The minimum direct gap of ZrO2 (P4_2/nmc) should come to 4.26 eV, within 0.03 eV. I searched for the biaxial strain in the (001) plane that does this, using PBEsol in VASP. Keep in mind that the settings are limited to -2.4, -1.2, 0, +1.2 and +2.4 %.

I started at 0 %. That gave 4.09 eV. That was below the target, and one run can't show the direction. A second run at +1.2 % gave 3.83 eV. Drawing a straight line through the last two points gives about -0.8 %. The closest I could run was -1.2 %, which gave 4.17 eV. Still short of the target, though the direction was right. I tried -2.4 % next. The result was 4.25 eV. This lies within the tolerance of the target. The search took four runs.